## Searching crystals of three elements for a crystal with a wanted formation energy

We search 10 crystals of three elements for one with a formation energy of 0.7644 eV/atom (to within 0.1000 eV/atom), calculating candidates one by one with PBEsol in GPAW. Each candidate's mean atomic mass is already available, as shown below.

```
candidate	structure	mean atomic mass (u)
CoWSi4	P4/mmm	59.19
LiIn2Pd	Heusler	85.75
RbKSe3	Cm	72.30
CaZnF4	Cmmm	30.24
Si2Pb5C3	Cm	112.82
HfSi2Ge3	Cm	75.42
SrMoO4	I4_1/a	41.26
YAg3Si2	P6/mmm	78.11
Mg3ZnSe4	Pm-3m	56.77
TiMnS4	P2_1/c	38.51
```

Since earlier results for crystals of three elements mostly pair a higher mean atomic mass with a higher formation energy, we choose candidates accordingly.

Starting with Mg3ZnSe4, we obtain a formation energy of -1.0387 eV/atom. The value is too low, and LiIn2Pd, having a higher mean atomic mass of 85.75 u, is therefore examined. It gives -0.4947 eV/atom. Since the value falls short, we try Si2Pb5C3, whose mean atomic mass is higher at 112.82 u. It gives 0.8215 eV/atom. This crystal fits the search, and no further candidates need to be checked.